# YCl3 (P6_3/m): strain along [0001] under uniaxial stress required for a target volume per atom

The strain along [0001] under uniaxial stress is sought at which YCl3 (P6_3/m) has a volume per atom of 23.147 Å³, within 0.007 Å³, using calculations with PBEsol in VASP. Runs could be performed at -2.4, -1.6, -0.8 and 0 % and at no other settings.

A first calculation at -0.8 % gives 23.035 Å³.

The value falls short of the target, and the way to go is not yet known. A run at -2.4 % gives 23.146 Å³. This is close enough to the target, and two runs suffice.